# Searching crystals of two elements for a given minimum direct gap

Which of 10 crystals of two elements has a minimum direct gap of 4.04 eV? A deviation of up to 0.10 eV is accepted. The minimum direct gap is computed with LDA in GPAW 26.7.0, for one crystal after another. Structure relaxation was done in a separate step with PBEsol.

The search uses the known mean atomic mass of each candidate, given below.

```
candidate	structure	mean atomic mass (u)
SiO2	Ima2	20.0
GeSe2	I-42d	76.9
ZnS	P6_3mc	48.7
Al2S3	R3	30.0
GeO2	P3_121	34.9
SnO2	I4_1/amd	50.2
Si2Ge	Imma	42.9
BeS	NiAs type	20.5
Ge3N4	P31c	39.1
As2O5	Fdd2	32.8
```

The choice of candidates is guided by earlier results for crystals of two elements. In these, the minimum direct gap is mostly smaller when the mean atomic mass is higher.

The search starts with SiO2. The result is 5.85 eV.

This result is too high. The next candidate therefore has a higher mean atomic mass. It is Ge3N4, with a mean atomic mass of 39.1 u. Its result is 2.27 eV.

A straight line through the last two results puts the target at a mean atomic mass of about 29.7 u. Among the remaining candidates, Al2S3 comes nearest, at 30.0 u. It gives 1.79 eV.

For Al2S3, the value went the wrong way. The mean atomic mass alone does not determine the result. The search goes on. Since the value is too low, the next crystal needs a lower mean atomic mass. BeS has a mean atomic mass of 20.5 u. Its calculated value is 4.04 eV.

Its result matches the target of 4.04 eV within the tolerance. This crystal is the one sought.